## Reaching a target volume per atom in Hf3Si3N8 (C2) by varying the pressure

The task is to find the pressure that brings the volume per atom of Hf3Si3N8 (C2) to 11.02 Å³, within 0.05 Å³. Each run is an r2SCAN calculation in VASP 6.6.1. Only the settings 0, 5, 10 and 20 GPa are open to us.

We begin at 5 GPa. The result is 11.30 Å³. So far the value is too high. We know that pressure lowers the volume per atom. The search therefore moves to 20 GPa. The result is 10.54 Å³. The last two runs define a straight line. That line hits the target at roughly 10.5 GPa. The run at 10 GPa, the nearest setting, gives 11.04 Å³. The result is close enough to 11.02 Å³. The search is complete after three runs.